A search by band gap among crystals that contain caesium

Search among 9 crystals that contain caesium for a band gap of 4.07 eV, within 0.10 eV. Each band gap is calculated separately, with WC in FLEUR. Before these calculations, the structures were relaxed with PBEsol.

The mean atomic mass is known for all of them. It is listed below.

```
candidate           structure  mean atomic mass (u)
Cs3SnPb2Br9             P-3m1                110.07
CsPbI3       cubic perovskite                144.16
CsLaCl4                  R-3m                 68.94
CsKIBr                   P4mm                 94.70
Cs2BrCl                  R-3m                 95.29
Cs2PdCl6                Fm-3m                 64.99
Cs4ZnCl6                Im-3m                 73.61
CsSnI2Cl                 Pmmm                108.17
Cs2InAuBr6             P4/mmm                105.70
```

The choice rests on earlier results for crystals that contain caesium. In these, the band gap mostly falls as the mean atomic mass rises. Start with CsSnI2Cl. Result: 1.51 eV. The value falls short. The choice moves to a lower mean atomic mass: Cs4ZnCl6, at 73.61 u. It gives 4.04 eV. This crystal matches the target 4.07 eV. The search stops after two runs.